We search 11 films with (10-10) faces for one with a maximum atomic spin moment of 2.5 μB within 0.1 μB, calculating the maximum atomic spin moment with PBEsol in GPAW for one candidate at a time. Earlier calculations provide the density of states near the Fermi level for every candidate, as the following table shows.

```
candidate       crystal structure                     film  DOS within 0.2 eV of the Fermi level (states/eV per atom)
FeSe(10-10)             NiAs type                    9.7 Å                                                      1.108
MnPdGe(10-10)               P-62m                    4.1 Å                                                      0.574
Mn2P(10-10)                 P-62m                   10.4 Å                                                      0.872
Co2Cu(10-10)                P-3m1                   10.7 Å                                                      0.892
NbV3C2(10-10)                   –  10 Å, Nb at the surface                                                      0.745
CoNi2O3(10-10)              P-3m1                    5.0 Å                                                      1.061
VPtSi(10-10)             P6_3/mmc                    3.6 Å                                                      1.093
Fe2Si(10-10)                P-3m1                   13.5 Å                                                      0.723
CrPtSbP(10-10)                  –    7 Å, P at the surface                                                      0.572
MnZnSe2(10-10)              P-3m1                   13.0 Å                                                      0.317
MnNiTe2(10-10)              P-3m1                   13.9 Å                                                      0.541
```

Earlier results for films with (10-10) faces show that those with a higher density of states near the Fermi level mostly have a smaller maximum atomic spin moment, and this trend guides the choice among the candidates.

For NbV3C2(10-10), the first candidate, we obtain a maximum atomic spin moment of 0.0 μB. This is too low, so we turn to a crystal with a lower density of states near the Fermi level: MnZnSe2(10-10), with 0.317 states/eV per atom, gives 4.1 μB. The straight line through the last two results meets the target at a density of states near the Fermi level of about 0.484 states/eV per atom, so MnNiTe2(10-10), with 0.541 states/eV per atom, comes next. It gives 3.5 μB. This is too high, so we turn to a crystal with a higher density of states near the Fermi level: Fe2Si(10-10), with 0.723 states/eV per atom, gives 2.5 μB. This crystal is the one sought, and the search ends.